Among 12 crystals of three elements, we seek one whose minimum direct gap is 2.11 eV, to within 0.20 eV. Each candidate is calculated in turn with PBEsol0, using VASP 6.6.1. Before these calculations, the structures were relaxed with a different method, PBEsol.

The table below gives the mean atomic mass of every candidate, which is known beforehand.

| candidate | structure | mean atomic mass (u) |
|---|---|---|
| Na4H3F | P4/mmm | 14.2 |
| BaTiO3 | R3m | 46.6 |
| HfSiO4 | Cmmm | 45.1 |
| Sc2GaN3 | I4/mmm | 33.6 |
| ZnCdO2 | P3m1 | 52.4 |
| AlAgCl4 | P-42c | 46.1 |
| Al2SbP | P-4m2 | 51.7 |
| GaIn2As3 | P3m1 | 87.4 |
| ZrGeO4 | Cmmm | 38.0 |
| AlBi3O6 | R3 | 75.0 |
| ZnBe3Se4 | R3m | 51.0 |
| Y3ScO6 | R3 | 40.8 |

Among crystals of three elements, a higher mean atomic mass has mostly gone together with a smaller minimum direct gap in earlier results. We use this tendency to choose among the candidates.

The first candidate is ZrGeO4. Its minimum direct gap comes out as 3.75 eV. Too high a value calls for a higher mean atomic mass. The next candidate is ZnCdO2, at 52.4 u, and it yields 2.07 eV. This crystal is therefore the one sought, and the search ends here.